Among 9 crystals of four elements, we looked for a volume per atom of 24.29 Å³, within 0.30 Å³. The volume per atom was computed with r2SCAN+D4 in VASP for one candidate at a time. The known mean atomic mass of every candidate is listed below.

```
candidate    structure  mean atomic mass (u)
Bi4SeS3Cl4          Pm                    96
Li2H2SeO5         P2_1                    17
Zn3Bi2S2Cl8       C2/m                    64
Mg4CdSe2S3         R3m                    46
Cd3TeSeS          Imm2                    96
GaSbTe2Se          R3m                   105
Mg3Cd3Te5Se         Cm                    94
Bi2SeSCl2       Pmc2_1                   100
AlGa4Sb3N2         R3m                    70
```

The choice of candidates followed a trend from earlier results for crystals of four elements. In these, the mean atomic mass and the volume per atom mostly rise together. The first calculation, for GaSbTe2Se, gives 28.35 Å³. To lower the result, we chose Mg3Cd3Te5Se, whose mean atomic mass is lower (94 u). This gives 32.95 Å³. Mg3Cd3Te5Se does not follow the rule of thumb, since its result lies further from the target. The mean atomic mass is not the only factor. To lower the result, we chose Mg4CdSe2S3, whose mean atomic mass is lower (46 u). This gives 24.31 Å³. It is therefore the crystal we were looking for. The search took three runs.